We look for the biaxial strain in the (0001) plane that gives InAlN2 (P3m1) a volume per atom of 13.036 Å³, within 0.040 Å³, using PET-OMat-S calculations in UPET 0.3.1. You may choose from -2, -1, 0, +1 and +2 %, and no other settings are possible.

Starting at 0 %, the result is 13.249 Å³. So far the result is too high, and it is known that stretching a crystal usually gives it more volume. The search therefore continues with -2 % and obtains 12.858 Å³. A straight line through the last two runs reaches the target at about -1.1 %. The nearest available setting is -1 %, which gives 13.052 Å³. With this, the result is within the tolerance and we stop after three runs.

For reference, here are the runs just described, listed in the order in which they were done.

\begin{tabular}{lr}
\hline
strain (\%) & volume per atom (Å³) \\
\hline
0 & 13.249 \\
-2 & 12.858 \\
-1 & 13.052 \\
\hline
\end{tabular}